At which strain along [0001] under uniaxial stress does the mean nearest-neighbour distance of TaAl5 (R-3c) reach 2.763 Å, within 0.001 Å? This was determined by PBEsol calculations in Quantum ESPRESSO. The available settings are limited to 0, +0.75, +1.5 and +2.25 %.

The search begins at 0 %, where the result is 2.736 Å.

So far the value is too low. It is known that stretching a crystal usually moves its atoms apart. The search therefore continues with +1.5 %, and the result is 2.754 Å.

The last two runs, joined by a straight line, point to approximately +2.25 %. At +2.25 %, the closest available setting, the value is 2.763 Å.

This result is close enough to the target, within the stated tolerance, and the search ends at this point.